## Effect of biaxial strain in the (110) plane on the maximum atomic spin moment of VO2 (rutile)

The biaxial strain in the (110) plane is varied until the calculated maximum atomic spin moment of VO2 (rutile) comes within 0.01 μB of 1.03 μB. All runs use PBEsol in GPAW. Results may be obtained at -2.4, -1.2, 0, +1.2 and +2.4 %, but not at intermediate or other settings.

A first calculation at 0 % gives a value of 0.99 μB.

This value is too low, and a single run does not show which way to go. A second run is therefore made at -1.2 %, giving 0.98 μB.

The direction of the last step was wrong. A run at +1.2 %, on the opposite side, yields 1.03 μB.

This satisfies the tolerance. In total the search comprised three runs.